The task is to determine the share of In replaced by Al that brings the lattice parameter a of In2O3 (Pbcn) to 7.342 Å within 0.040 Å. All runs use PBE in VASP 6.6.1. Runs are available only at the following settings: 0, 37.5, 62.5, 75 and 100 %.

The search starts at 37.5 %, which gives 7.747 Å. Since the result exceeds the target and a single point gives no direction, a probe at 62.5 % follows. It returns 7.448 Å. The last two runs, joined by a straight line, give an estimate of about 71 %. The next run is at 75 %, the nearest setting available, and gives 7.345 Å. The result meets the target of 7.342 Å within tolerance. The search ends after three runs.